We look for a crystal among 15 crystals that contain tungsten with a longitudinal speed of sound of 5.063 km/s. A deviation of up to 0.100 km/s is accepted. Each candidate is calculated separately with the unnamed plane-wave code at the PBEsol level.

For all candidates, the mean atomic mass is known in advance:

| candidate | structure | mean atomic mass (u) |
|---|---|---|
| Ti2CoW | P4/mmm | 85 |
| Nb3AgPtW3 | Pmmm | 142 |
| Ni2W | Cmcm | 100 |
| NbW4Mo | C2/m | 154 |
| Ta2WMoP4 | Pmm2 | 96 |
| Ti2TaW | F-43m | 115 |
| ZrWN2 | P-3m1 | 76 |
| AlIrWMo | Pmmm | 125 |
| Nb3W2 | Fmmm | 129 |
| AlWAsC | P3m1 | 74 |
| TiTaW2 | P4/mmm | 149 |
| W2Si3Ge | P4mm | 87 |
| V2W3N5 | P-6m2 | 72 |
| WMoSi4 | Cmmm | 65 |
| TaW12Mo | P-1 | 177 |

We pick candidates using earlier results for crystals that contain tungsten. In that group, a higher mean atomic mass mostly means a lower longitudinal speed of sound. The first candidate is Nb3AgPtW3. Its longitudinal speed of sound comes out as 4.735 km/s. Since the value is too low, we look for a lower mean atomic mass. Nb3W2 has 129 u. It gives 5.104 km/s. This crystal matches the target within the tolerance. The search is done.